**A search among crystals of space group P2/m for a chosen net spin moment per atom**

Which of 9 crystals of space group P2/m has a net spin moment per atom of 1.44 μB, within 0.06 μB? To find out, I calculated the net spin moment per atom of the candidates one at a time with PBEsol in SIESTA 5.4.2.

Earlier calculations provide the density of states near the Fermi level for all of the candidates, which I list here.

| candidate | DOS within 0.2 eV of the Fermi level (states/eV per atom) |
|---|---|
| FeCo5 | 1.011 |
| Co2Cu | 1.115 |
| Co5Ni | 1.081 |
| Co3Ni | 0.833 |
| MnFe5 | 0.986 |
| CoCu | 0.942 |
| FeCo2Pt | 0.896 |
| Al5CoCu3 | 0.454 |
| NaCrWS4 | 0.264 |

For crystals of space group P2/m, earlier results indicate that the net spin moment per atom is mostly larger where the density of states near the Fermi level is higher. The choice of candidates followed this.

1. The search began with Al5CoCu3, which gave 0.07 μB.
2. To bring the value up, the next crystal needed a higher density of states near the Fermi level. I took Co5Ni, with 1.081 states/eV per atom, and the result was 1.47 μB.

This crystal is therefore the one sought, found after two runs.